**Adjusting the density of NbN (WC type) by biaxial strain in the (0001) plane**

This section describes a search for the biaxial strain in the (0001) plane that brings the density of NbN (WC type) to 8.16 g/cm³, within 0.03 g/cm³. All runs use LAK in VASP 6.6.1. Calculations are available only at the following settings: -4.5, -3, -1.5 and 0 %.

The first run, at 0 %, gives 7.96 g/cm³. At this stage the result is too low. It is known that stretching a crystal usually lowers its density. The search therefore moves to -3 %, where the calculated value is 8.37 g/cm³. From the last two points, a linear estimate puts the target at roughly -1.5 %. Using -1.5 %, the nearest available setting, the calculation gives 8.17 g/cm³. The result matches the target within the tolerance, and the workflow stops after three runs.